Finding the biaxial strain in the (001) plane that gives FeHSe2 (Pnnm) a chosen maximum atomic spin moment

We vary the biaxial strain in the (001) plane for FeHSe2 (Pnnm). The goal is a maximum atomic spin moment of 0.970 μB, within 0.009 μB. The calculations use PBE in Quantum ESPRESSO 7.5. The calculations can be done only at -2, -1, 0, +1 and +2 %.

A first run at 0 % gives 0.821 μB. This value is too low. One run does not show which way to go. So we make a second run at −2 %. It gives 0.786 μB. The direction was wrong. We switch to the other side with +2 %. This gives 0.966 μB. The result agrees with 0.970 μB within the tolerance. The search ends after three runs.